Among 11 crystals of space group C2/m I want to find one with a Debye temperature of 277.3 K, within 20.0 K. The Debye temperature is computed with PBE in the unnamed code for one candidate after another. I already know the mean atomic mass of all candidates. Here it is:

| candidate | mean atomic mass (u) |
|---|---|
| InCu7O4 | 52 |
| Cd2Bi2O7 | 69 |
| CuAgPd2 | 96 |
| Cu3Au5Sn8 | 133 |
| Sc4GaN5 | 32 |
| YAl5N6 | 26 |
| YSc4N5 | 34 |
| Zn2Cd2SiGeS8 | 51 |
| V2Cd2O7 | 40 |
| Sc4InN5 | 36 |
| Na2FeCoF6 | 27 |

Earlier results for crystals of space group C2/m show that those with a higher mean atomic mass mostly have a lower Debye temperature. I use this to guide my choice.

Starting with V2Cd2O7, I get 330.3 K.

That is too high, so I turn to a crystal with a higher mean atomic mass: Zn2Cd2SiGeS8, at 51 u. It gives 291.5 K.

That meets the target 277.3 K within the tolerance, so the search ends with this crystal.